Finding the strain along [001] under uniaxial stress that gives Sn5O6 (P2_1/c) a chosen uniaxial stress

The aim is to find the strain along [001] under uniaxial stress that gives Sn5O6 (P2_1/c) a uniaxial stress of 1.3 GPa, to within 0.1 GPa. Runs with MACE-MPA-0+D3(BJ) in MACE 0.3.16 settle the question. Runs are available only at the following settings: -2, -1, +1 and +2 %.

The search starts at +1 %, which gives 0.6 GPa.

So far the result is too low. It is known that more stretching needs more tensile stress, which points the search toward +2 %. That run gives 1.3 GPa. This is close enough to 1.3 GPa, so no further runs are needed.